Target: a Poisson's ratio of 0.3020 for RbCl (rock salt), within 0.0030. To get there, the pressure is changed and each run is calculated in VASP with PBEsol. Calculations are limited to 0, 0.5, 1 and 2 GPa.

At 2 GPa the result is 0.3388. First run used the outermost setting, and the value was too high. That leaves settings on one side only. Next: 0.5 GPa, which gives 0.3018. That is within the tolerance of the target, so the search stops here. Between the runs, the exact value of 0.3020 would be hit at roughly 0.508 GPa.